We search 13 crystals that contain indium for a band gap of 1.959 eV, allowing 0.100 eV. The candidates are calculated one after another with G0W0@PBE, using VASP. These calculations use structures that had already been relaxed with PBEsol.

Each candidate's mean atomic mass is already available, as the table shows.

```
candidate           mean atomic mass (u)
ScGa2InO6 (P3m1)                    39.5
Al2InSbP2 (I-4m2)                   58.7
Al2GaInSe6 (P1)                     71.2
In3AsP2 (Cmc2_1)                    80.2
Al2GaInS6 (R3)                      43.1
Sc2AlInO6 (R3)                      32.8
BaIn2P2 (P6_3/mmc)                  85.8
AlGaIn2As4 (Pmm2)                   78.3
AlIn2As3 (I-4m2)                    80.2
YScInN3 (P3m1)                      48.5
Sc4InN5 (I4/m)                      36.5
Ga3InAs4 (P-43m)                    78.0
LaV2InO8 (I-4m2)                    40.3
```

Earlier results for crystals that contain indium show that those with a higher mean atomic mass mostly have a smaller band gap. This guides the choice.

Our first choice is LaV2InO8, and its band gap is 4.008 eV. Since the value is too high, we choose Ga3InAs4, whose mean atomic mass is higher, at 78.0 u. Its result is 0.867 eV. From a straight line through the two latest results, we expect the target near a mean atomic mass of 64.9 u. The nearest remaining candidate is Al2InSbP2, with 58.7 u, which gives 1.605 eV. A straight line through the last two results puts the target at a mean atomic mass of about 49.4 u. Among the remaining candidates, YScInN3 comes nearest, with 48.5 u, and gives 1.978 eV. No further crystals need to be checked, since this one is within the tolerance of the target.